The aim was to identify which of 11 crystals that contain nitrogen had a band gap of 2.8 eV within 0.1 eV. Candidates were calculated one after the other with HSE06 in VASP 6.6.1. All calculations used structures previously relaxed with PBE. The mean atomic mass, already known for every candidate, is listed in the following table.

| candidate | structure | mean atomic mass (u) |
|---|---|---|
| GaInSbN | Pmm2 | 80.1 |
| Ga5SbAsPN2 | Cm | 60.4 |
| Sc3GaN4 | Cmmm | 32.6 |
| Be2AlN2Cl | P-6m2 | 18.1 |
| Al6P5N | P31m | 27.6 |
| AlGaPN | R3m | 35.4 |
| Sn3N4 | P6_3/m | 58.9 |
| Sc2AlGaIn2N6 | Cm | 41.7 |
| ZrHfTaN3 | P-3m1 | 82.1 |
| Si3N4 | P6_3/m | 20.0 |
| AlInAsN | P3m1 | 57.7 |

Previous results on crystals that contain nitrogen showed the mean atomic mass and the band gap mostly moving in opposite directions, those with a higher mean atomic mass having a smaller band gap. This guided the search.

1. For Sn3N4, calculated first, the band gap came out as 1.2 eV.
2. To raise the result, we selected Sc2AlGaIn2N6, whose mean atomic mass of 41.7 u was lower, and obtained 2.8 eV.

This value fell within the tolerance, so the crystal was accepted and the search was concluded.